### The mean nearest-neighbour distance of CsRb3I2Br2 (I4/mmm) and the share of Rb replaced by K needed to hit the target

The question was what share of Rb replaced by K brings the mean nearest-neighbour distance of CsRb3I2Br2 (I4/mmm) to 3.60 Å, give or take 0.01 Å. I searched for the answer with vdW-DF in SIESTA. The settings available to me are 0, 33.3, 66.7 and 100 %, and nothing in between.

I began with 100 %, which gave 3.46 Å.

The value from my first run was too low, and that run had used the last setting available in that direction. That left one side only, so I tried 66.7 % and got 3.47 Å.

That moved toward the target, though not enough. I continued to 33.3 % and got 3.53 Å.

The direction was right but the step too small, so the next run was at 0 %, which gave 3.60 Å.

Close enough to the target, so I stopped here.